At what biaxial strain in the (001) plane is the minimum direct gap of HfSnO4 (Cmmm) 4.31 eV, to within 0.01 eV? We find out with HSE06@PBE calculations in GPAW. The geometries are those relaxed beforehand with PBEsol. Runs are possible only at -2.25, -1.5, -0.75 and 0 %.

A run at 0 % opens the search with 4.18 eV.

The first run sits at an end of the available range, and its value is too low. This leaves settings on one side only. The next run uses -0.75 % and gives 4.25 eV.

A straight line through the last two results puts the target at roughly -1.39 %. At -1.5 %, the nearest setting available, the value is 4.31 eV.

This lies within the tolerance, so the search ends after three runs.

All runs described above appear here in the order of their execution.

\begin{tabular}{lr}
\hline
strain (\%) & minimum direct gap (eV) \\
\hline
0 & 4.18 \\
-0.75 & 4.25 \\
-1.5 & 4.31 \\
\hline
\end{tabular}